We seek the pressure that brings the density of Si3GeSn2C4 (R3m) to 5.048 g/cm³, within 0.020 g/cm³, using optB88-vdW calculations in CP2K 2026.2. Given: calculations can be carried out at 0, 1.5, 3, 4.5 and 6 GPa and at no intermediate or further setting.

Starting at 0 GPa: 4.826 g/cm³. The value is too low. Given that pressure raises the density, the appropriate next setting is 3 GPa. The run with 3 GPa gives 4.990 g/cm³. The linear estimate is about 4.1 GPa, and the nearest setting available is 4.5 GPa. It gives 5.060 g/cm³. The target is 5.048 g/cm³, and this result is within the tolerance. Total: three runs.